**Finding the biaxial strain in the (100) plane at which ZrHf3Se3S5 (Cm) reaches a chosen minimum direct gap**

At what biaxial strain in the (100) plane does the minimum direct gap of ZrHf3Se3S5 (Cm) come to 0.42 eV, within 0.01 eV? Calculations with PBE+D3(BJ) in the unnamed code will settle this. We should keep in mind that runs can only be made at the following settings: -1, -0.5, 0, +0.5 and +1 %.

Starting at 0 %, we find 0.49 eV. We are too high, but one run does not show which direction lowers the value. A second run at −1 % gives 0.34 eV.

The straight line through the two most recent results crosses the target close to −0.47 %. So we run at −0.5 %, the nearest setting, and get 0.42 eV. This result is within the tolerance, so the search is finished.

For reference, all of these runs are collected here in the order they were carried out.

\begin{tabular}{lr}
\hline
strain (\%) & minimum direct gap (eV) \\
\hline
0 & 0.49 \\
-1 & 0.34 \\
-0.5 & 0.42 \\
\hline
\end{tabular}